**Solving for shear strain between [001] and [110] at a prescribed minimum direct gap of SnS2 (Fd-3m)**

Question: at which shear strain between [001] and [110] does the minimum direct gap of SnS2 (Fd-3m) reach 1.017 eV, within 0.007 eV? Answered by calculations with PBEsol in Quantum ESPRESSO 7.5. The admissible settings are 0, +1.2, +2.4 and +3.6 %, and no others.

First result, at 0 %, is 1.153 eV. Since the first run already sat at an end of the range and came out too high, every remaining candidate lies on one side of it. Next: +2.4 %. Result: 1.069 eV. By a straight line through the last two points, the target lies at about +3.9 %. Next run at +3.6 %, the nearest possible setting, gives 1.016 eV. That meets the target of 1.017 eV within the tolerance, so no further run is needed.